## Selection of crystals with the rock-salt structure by density

The objective is to find, among 12 crystals with the rock-salt structure, a crystal whose density is 12.54 g/cm³ within 0.30 g/cm³. Each candidate is calculated separately with revPBE in SIESTA 5.4.2. The table below lists the known mean atomic mass for each candidate.

| candidate | mean atomic mass (u) |
|---|---|
| NbN | 53.46 |
| TiC | 29.94 |
| NiAs | 66.81 |
| NiS | 45.38 |
| SiSn | 73.40 |
| ScN | 29.48 |
| TiSi | 37.98 |
| TaC | 96.48 |
| InN | 64.41 |
| LaAs | 106.92 |
| HfC | 95.25 |
| LaN | 76.46 |

Earlier results for crystals with the rock-salt structure show that those with a higher mean atomic mass mostly have a higher density. This guides the choice of the next candidate.

The first candidate is TiC, whose density comes out as 4.81 g/cm³.

To raise the result, the next crystal has a higher mean atomic mass: HfC, at 95.25 u. Its calculation gives 12.39 g/cm³.

This is the crystal that was sought, and the search ends.